### Identifying a crystal with a prescribed maximum gap near the Fermi level among point defects in crystals that contain hafnium

We searched among 12 point defects in crystals that contain hafnium for one with a maximum gap near the Fermi level of 2.407 eV, within 0.100 eV, calculating the maximum gap near the Fermi level with PBEsol in Quantum ESPRESSO 7.5 for one candidate at a time. The following table gives, for each candidate, the change in volume per atom known from earlier calculations.

```
candidate  crystal structure                      defect  change in volume (%)
HfWO5                     Cc  Nb-doped, cell of 28 atoms                   0.3
Zr3HfO8                I-42m   Y-doped, cell of 24 atoms                   2.2
HfSO                   P2_13   F-doped, cell of 24 atoms                   0.7
HfSi3O8                   C2   N-doped, cell of 24 atoms                   1.3
Ba2HfTiO6              Fm-3m  In-doped, cell of 40 atoms                   2.5
ZrHf3O8                 Pmm2  Sc-doped, cell of 24 atoms                  −0.1
HfGe2SnO8                I-4                     6.25% F                   3.3
ZrHfTi2O8               Cmm2                     3.12% P                   3.5
HfO2                  P2_1/c   F-doped, cell of 24 atoms                   1.1
HfTiSi2C4               P3m1  In-doped, cell of 32 atoms                   2.8
Sr2ZrHfO6               I4/m   Y-doped, cell of 30 atoms                  −1.0
Sr2HfTiO6               I4/m  Nb-doped, cell of 40 atoms                   1.3
```

For point defects in crystals that contain hafnium, a larger change in volume per atom has mostly been found alongside a smaller maximum gap near the Fermi level in earlier results, which informed the order in which candidates were examined.

The search started with ZrHfTi2O8 with 3.12% P, whose maximum gap near the Fermi level comes out as 0.644 eV. As the value lies below the target, the search continued with N-doped HfSi3O8, which has a smaller change in volume per atom of 1.3 % and gives 3.586 eV. A straight line through the last two results puts the target at a change in volume per atom of about 2.2 %. Of those left, Y-doped Zr3HfO8 comes nearest (2.2 %), and it gives 4.122 eV. Contrary to the rule of thumb, the result for Y-doped Zr3HfO8 moved away from the target, indicating that the change in volume per atom is not the sole factor, and the search continued with the remaining candidates. As the value lies above the target, the search continued with HfGe2SnO8 with 6.25% F, which has a larger change in volume per atom of 3.3 % and gives 1.912 eV. Going by a linear estimate through the last two results, the target lies at a change in volume per atom near 3.1 %. Among the remaining crystals, In-doped HfTiSi2C4 is closest with 2.8 %, and it gives 0.694 eV. Unexpectedly in light of the rule of thumb, In-doped HfTiSi2C4 brings the value further from the target, implying that more than the change in volume per atom is involved. We then continued the search. As the value lies below the target, the search continued with In-doped Ba2HfTiO6, which has a smaller change in volume per atom of 2.5 % and gives 2.373 eV. With agreement within the tolerance, this crystal is the one sought, found after six runs.